The aim is to find the biaxial strain in the (001) plane at which TaNbAsP (Pmm2) has an in-plane stress of -2.626 GPa, within 0.600 GPa. Each run is a MACE-MPA-0 calculation in MACE. Calculations are limited to -1.5, -0.75, +0.75 and +1.5 %.

A first calculation at +0.75 % yields 2.823 GPa.

The search moves to -0.75 %, because the value is too high and more stretching needs more tensile stress. At -0.75 % the result is -2.971 GPa. That meets the target of -2.626 GPa. Search complete.